Among 12 films that contain hafnium, the aim is a minimum direct gap of 5.0 eV (tolerance 0.2 eV). Candidates are calculated one by one using r2SCAN in VASP. For each candidate, the mean nearest-neighbour distance is known from earlier calculations and is listed below.

| candidate | crystal structure | film | mean nearest-neighbour distance (Å) |
|---|---|---|---|
| HfSiO4(110) | I4_1/amd | 9.3 Å | 1.71 |
| HfSnS4(110) | Imma | 10.4 Å | 2.45 |
| K4HfCS6(010) | Imm2 | 5.7 Å | 2.38 |
| HfSiSe(100) | P4/nmm | 7.2 Å | 2.60 |
| MgHf2O5(001) | Cmcm | 10.4 Å | 1.95 |
| Sr2HfSnO6(100) | I4/m | 5.7 Å | 2.08 |
| Sc2HfGeO7(010) | Cm | 13.2 Å | 1.88 |
| HfTiS4(010) | Pc | 18.6 Å | 2.41 |
| HfTiO4(001) | C2/m | 19.6 Å | 1.90 |
| HfO2(100) | C2/m | 6.3 Å | 1.96 |
| HfGeO4(100) | Cmmm | 6.5 Å | 1.88 |
| HfWO4(100) | P4/nmm | 3.5 Å | 1.98 |

Prior data on films that contain hafnium link a larger mean nearest-neighbour distance with a smaller minimum direct gap in most cases. This relation directs the search.

1. The first candidate is HfO2(100), with a minimum direct gap of 3.7 eV.
2. Since the value lies below the target, we choose HfSiO4(110), a crystal with a smaller mean nearest-neighbour distance (1.71 Å). It returns 5.1 eV.

No further candidates need to be examined, since this crystal meets the tolerance.